## Mg5ZnO6 (C2/m): the biaxial strain in the (001) plane required for a given minimum direct gap

For Mg5ZnO6 (C2/m), the biaxial strain in the (001) plane was sought at which the minimum direct gap equals 3.38 eV, within 0.02 eV. The answer was obtained from PBE calculations in VASP 6.6.1. Calculations are restricted to the settings -2, -1, 0, +1 and +2 %, and no others can be run.

First, a run at -1 % was made, giving 3.75 eV. Too high a value was obtained, and one run does not show which way to go. A second run at -2 % gave 3.85 eV. A linear estimate from the last two runs puts the target at about +2.7 %, so the nearest setting available, +2 %, was used next. It gave 3.39 eV. This lies within the tolerance, and the search was stopped after three runs.